Take Si3Ge (P-6m2). Which share of Si replaced by P gives it a lattice parameter c of 12.787 Å, to within 0.020 Å? We'll find out by running r2SCAN in VASP. We can't pick any setting we like. We can run at 0, 1.85, 4.17 and 16.67 %, and only there.

Start with 4.17 %. It comes out at 12.712 Å. That's too low. One run doesn't tell us which way to go. So we try 0 % next. It gives 12.784 Å. That is inside the tolerance. We end the search after two runs.